## Setting the lattice parameter c of Ga5InAs3P3 (Pm) by means of the share of As replaced by Sb

The question here is at which share of As replaced by Sb the lattice parameter c of Ga5InAs3P3 (Pm) reaches 9.8881 Å, within 0.0200 Å. I answered it with PW91 calculations in GPAW. Only a fixed set of settings could be run, namely 0, 33.3, 66.7 and 100 %.

The starting point was 33.3 %, where the value came out as 10.0100 Å. The result lay above the target, and with only one run the direction was unclear. A run at 100 % gave 10.2569 Å. From a straight line through the previous two runs, I estimated about 0 %. The nearest setting available was 0 %, where the value came out as 9.8999 Å. Since this value lies within the tolerance, no further runs were needed, and the search took three runs in total.